Which pressure yields a lattice parameter a of 3.176 Å (within 0.004 Å) for GaCuO2 (P3m1)? We answer with PBE+D3 calculations in VASP 6.6.1. Runs are possible at 0, 2, 4 and 6 GPa, and at no other setting.

At 0 GPa, the first calculation yields 3.205 Å. The current result is too high. We use the fact that pressure usually shortens the lattice parameters and choose 4 GPa as the next setting. This run gives 3.144 Å. Through the last two results, a straight line hits the target near 1.9 GPa. At 2 GPa, the nearest setting we can use, we get 3.174 Å. We accept this result, since it falls within the tolerance around the target 3.176 Å. The search ends after three runs.